Target mean nearest-neighbour distance of TiS (WC type): search over thickness of a film with (11-20) faces

Which thickness of a film with (11-20) faces gives TiS (WC type) a mean nearest-neighbour distance of 2.4142 Å, within 0.0010 Å? This is determined with PET-OMAD-S in UPET 0.3.1. Calculations can be run at 6.4, 8.1, 9.7 and 11.3 Å only.

First run at 8.1 Å: 2.4011 Å. Too low. With one run the direction is unknown, so a second run is made at 11.3 Å: 2.4142 Å. That is close enough to the target, so the search stops here.